### Finding the strain along [100] under uniaxial stress at which NiAuSn (I4/mmm) reaches a chosen transverse strain

Calculations with r2SCAN in the unnamed plane-wave code are used to find out which strain along [100] under uniaxial stress brings the transverse strain of NiAuSn (I4/mmm) to -0.24 %, to within 0.05 %. It should be kept in mind that runs are possible only at -1.5, -0.75, +0.75 and +1.5 %.

A first run is made at -1.5 %, and it gives 0.53 %. The current result is too high. From physics it is known that a crystal that is stretched in one direction usually shrinks across it. Following this, the next run used -0.75 % and gave 0.26 %. The last two results suggest, using a straight line, that the target lies at about +0.64 %. The run at +0.75 %, the nearest available setting, gives -0.25 %. Since this lies within the tolerance, no further runs are needed.

The following table gathers every run from this section, listed in the order they were made.

```json
[
  {"strain (%)": -1.5, "transverse strain (%)": 0.53},
  {"strain (%)": -0.75, "transverse strain (%)": 0.26},
  {"strain (%)": 0.75, "transverse strain (%)": -0.25}
]
```